At which strain along [1-100] under uniaxial stress does the density of Zn8Se3S5 (P3m1) come to 4.632 g/cm³, within 0.004 g/cm³? We determine this with r2SCAN in VASP. Only the settings -2, -1, 0, +1 and +2 % are open to calculation.

At 0 %, the first run yields 4.612 g/cm³. The current result is too low. It is known that stretching a crystal usually lowers its density. The search accordingly steps to -2 %, where the value becomes 4.651 g/cm³.

A straight line through the last two runs reaches the target at about -1.0 %. The nearest available setting is -1 %, and it gives 4.631 g/cm³. This lies within the tolerance of the target, so the search ends.

The following table summarises all of these runs in the sequence in which they are carried out.

\begin{tabular}{lr}
\hline
strain (\%) & density (g/cm³) \\
\hline
0 & 4.612 \\
-2 & 4.651 \\
-1 & 4.631 \\
\hline
\end{tabular}